Which of the crystals of space group P2/m has the required formation energy

Exercise: which of 12 crystals of space group P2/m has a formation energy of -1.77 eV/atom, within 0.07 eV/atom? The formation energy is calculated one candidate at a time with PBEsol in VASP.

The mean nearest-neighbour distance of each candidate is known from earlier calculations and is listed below.

```
candidate   mean nearest-neighbour distance (Å)
TiRe7                                    2.6217
TiNb3                                    2.7949
V4GeSn3                                  2.5617
MnFe2Ni3                                 2.4474
TaVSe5                                   2.4268
Na3Cr3GeO8                               2.0284
WMo                                      2.7175
Cu3AuSb4                                 2.6360
Cd2FeAgO4                                2.1062
NbMo3N4                                  2.1651
CaHfCd4Sb4                               2.9213
FeNiP4                                   2.2093
```

In earlier results for crystals of space group P2/m, crystals with a larger mean nearest-neighbour distance mostly have a higher formation energy. This rule, which applies to crystals of space group P2/m, directs the search.

For V4GeSn3, the first candidate, the calculation gives 0.26 eV/atom. This result is too high. A crystal with a smaller mean nearest-neighbour distance is tried next. That is Na3Cr3GeO8, with a mean nearest-neighbour distance of 2.0284 Å. It gives -1.95 eV/atom. A straight line through the last two results puts the target at a mean nearest-neighbour distance of about 2.0718 Å. Of the remaining candidates, Cd2FeAgO4 comes nearest (2.1062 Å). It gives -0.80 eV/atom. The search stops here after three runs. The rule and the data collected up to this point place the mean nearest-neighbour distance of the wanted crystal between 2.0284 Å and 2.1062 Å, and none of the remaining candidates falls in that range. Of all results, Na3Cr3GeO8's value of -1.95 eV/atom came closest.